### Steering ScGa3N4 (P-6m2) towards a target mean nearest-neighbour distance through the pressure

We set out to find which pressure gives ScGa3N4 (P-6m2) a mean nearest-neighbour distance of 1.978 Å, within 0.001 Å, by calculating with LDA in SIESTA. Any answer has to come from a short list, since runs are available at 0, 1.5, 3, 4.5 and 6 GPa and nowhere in between.

We begin at 4.5 GPa, which yields 1.970 Å.

At this point the value is too low. It is well established that pressure usually brings the atoms closer together, so 1.5 GPa is the sensible next step. It gives 1.978 Å. That lies within the tolerance, and no further runs are needed.